## Search over pressure for a given density of GeTe (R3m)

The question addressed here is at which pressure the density of GeTe (R3m) comes to 6.581 g/cm³, allowing a deviation of 0.030 g/cm³. Calculations with LDA, run in CP2K, are used to answer it. Runs can be carried out at 0, 1.5, 3 and 4.5 GPa and at no other settings.

The search begins at 0 GPa, where the result is 6.387 g/cm³. The result up to here was too low. Given that pressure raises the density, the appropriate next setting was 3 GPa, and it gave 6.756 g/cm³.

A linear estimate from the last two runs places the target near 1.6 GPa, so the next run is made at the nearest available setting, 1.5 GPa. It yields 6.580 g/cm³. This is within the tolerance of the target, so the search ended here after three runs.